Dependence of the volume per atom of Cs2TeCl6 (Fm-3m) on the biaxial strain in the (001) plane

The question is at which biaxial strain in the (001) plane the volume per atom of Cs2TeCl6 (Fm-3m) reaches 31.08 Å³, within 0.07 Å³. Calculations with PBEsol in the unnamed code provide the answer. Only the settings -2, -1, 0, +1 and +2 % can be examined, as the runs are restricted to these values.

A first run at 0 % produces 31.61 Å³. Because stretching a crystal usually gives it more volume, a result that is too high points to the side of the range where -2 % lies, and the run at that setting gave 30.88 Å³. Drawing a straight line through the last two points suggests a setting of about -1.5 %. The calculation at -1 %, the nearest possible value, gives 31.25 Å³. The search thus closes without a match. The results at -2 % and -1 % lie on either side of the target of 31.08 Å³, with -1 % the nearer at 31.25 Å³, but neither is within the tolerance. Joining the two results by a straight line puts the target at approximately -1.5 %.